# Finding a target formation energy among crystals that contain magnesium

Goal: a formation energy of −3.0040 eV/atom, to within 0.1000 eV/atom. The candidates are 12 crystals that contain magnesium. PBEsol calculations in CP2K 2026.2 are run for one at a time. Below is the volume per atom of each candidate, taken from earlier calculations.

```
candidate,volume per atom (Å³)
MgMoO4 (I4_1/amd),12.7
CaMgC2O6 (R-3),10.9
Lu3MgO (Pm-3m),20.1
La3MgO (Pm-3m),26.5
MgCdGeSnO6 (R3),11.4
MgAlGa3CdO8 (R3m),11.0
Mg3P2 (P-3m1),19.9
MgIn4P4O (P-43m),20.7
SrMgTe2 (P4/mmm),32.2
MgTiO3 (R-3),10.4
MgF2 (fluorite),10.1
MgPdBi (half-Heusler),23.1
```

Earlier results for crystals that contain magnesium show a trend. Those with a larger volume per atom mostly have a higher formation energy. This guides the choice.

We start with MgF2. The result is −3.3852 eV/atom. This falls short. A larger volume per atom should help, so MgMoO4 is tried. Its volume per atom is 12.7 Å³, its result −2.1739 eV/atom. Next comes a linear estimate: a volume per atom of about 10.9 Å³. That points to CaMgC2O6, whose volume per atom is 10.9 Å³. It gives −2.1688 eV/atom. For CaMgC2O6, the value went the wrong way. So volume per atom alone does not decide the result. We continue. Since the result lies above the target, I choose a candidate with a smaller volume per atom. It is MgTiO3 (10.4 Å³), and the result is −3.0052 eV/atom. Close enough. This is the crystal with a result near −3.0040 eV/atom, and no more candidates are needed.